### Finding the biaxial strain in its plane that gives TaSnSe4 (single layer) its target film height

At which biaxial strain in its plane does the film height of TaSnSe4 (single layer) hit 3.21 Å, within 0.01 Å? We find out by running PET-OMat-S calculations in UPET 0.3.1. The settings available for runs are 0, +1.2, +2.4 and +4.8 %, and only those.

First up is 0 %, giving 3.42 Å. Too high at the very first setting, which was already at the edge of the range. So the search can only continue on one side, and +1.2 % is the next stop. It returns 3.36 Å. A linear estimate from the last two points puts the target near +4.2 %, so we run the closest setting, +4.8 %, and get 3.21 Å. Good enough: it is inside the tolerance band around 3.21 Å, so no further runs are needed.